Which pressure gives C4S3N5 (P-1) a lattice parameter a of 3.9321 Å, within 0.0100 Å? Calculations with r2SCAN+D3(BJ), carried out in the unnamed plane-wave code, settle this. The accessible settings are limited to 0, 1, 2 and 4 GPa.

The initial run is made at 0 GPa and gives 4.1549 Å. The value so far is too high. It is known that pressure usually shortens the lattice parameters. The next run therefore uses 1 GPa, which gives 4.0748 Å.

A linear estimate from the last two results points to about 2.8 GPa. The closest setting that can be used is 2 GPa. It yields 4.0167 Å. Fitting a straight line through the last two runs suggests about 3.5 GPa. At 4 GPa, the nearest available setting, the value is 3.9297 Å. This meets the target of 3.9321 Å within the tolerance. Four runs were needed in total.